To determine the biaxial strain in the (111) plane that gives ZnS (zinc blende) a volume per atom of 18.930 Å³ (within 0.030 Å³), I performed calculations with PBEsol in GPAW. The available data are limited to the settings -1, -0.5, 0, +0.5 and +1 %.

At -0.5 %, the starting point, the result is 19.065 Å³.

It is known that stretching a crystal usually gives it more volume. With the current value too high, this points me towards -1 %, where the result is 18.937 Å³. That is close enough to 18.930 Å³, and the search is complete.